Among 12 crystals that contain cadmium I want to find one with a volume per atom of 25.6 Å³, within 0.7 Å³. The volume per atom is computed with PBEsol in VASP for one candidate after another. For every candidate the mean atomic mass is known in advance, as the following table shows.

| candidate | mean atomic mass (u) |
|---|---|
| Ca4Li2CdAg (R-3m) | 49.31 |
| Al2Cd4CuIr (R3m) | 94.92 |
| Mg3CdF8 (Amm2) | 28.11 |
| MgCdCu4Sn2S8 (P-42m) | 55.30 |
| Cd12Te2SeS9 (P31m) | 82.15 |
| ZnCd3Te3S (Amm2) | 102.18 |
| CdCu2GeS4 (I-42m) | 55.05 |
| CdSnTeS (P4/mmm) | 97.69 |
| Na2Cd3SeS3 (R3m) | 62.04 |
| ZnCdTe2 (R3m) | 108.25 |
| CdCu4O5 (Cm) | 44.66 |
| Li2CdSi (Heusler) | 38.59 |

Earlier results for crystals that contain cadmium show that those with a higher mean atomic mass mostly have a larger volume per atom. I use this to guide my choice.

1. Starting with MgCdCu4Sn2S8, I get 20.5 Å³.
2. Since the value lies below the target, I choose a crystal with a higher mean atomic mass. This is Na2Cd3SeS3 (62.04 u), which gives 25.3 Å³.

The result lies within the tolerance of the target, which makes this the crystal I wanted.